**AgGaS2 (I-42d): volume per atom as controlled by strain along [110] under uniaxial stress**

Target: a volume per atom of 20.848 Å³ ± 0.010 Å³ for AgGaS2 (I-42d). The setting varied is strain along [110] under uniaxial stress, and each run is a PBEsol calculation in VASP 6.6.1. The available settings are limited to -1.2, 0, +1.2 and +2.4 %.

A first calculation at +2.4 % returns 21.054 Å³. It is known that stretching a crystal usually gives it more volume. As the value at this point was too high, 0 % was chosen next and returned 20.926 Å³. From a linear estimate the target should lie at roughly −1.5 %. The run is made at −1.2 %, the closest available setting, and returns 20.854 Å³. This is within the tolerance of the target, so the search ends here.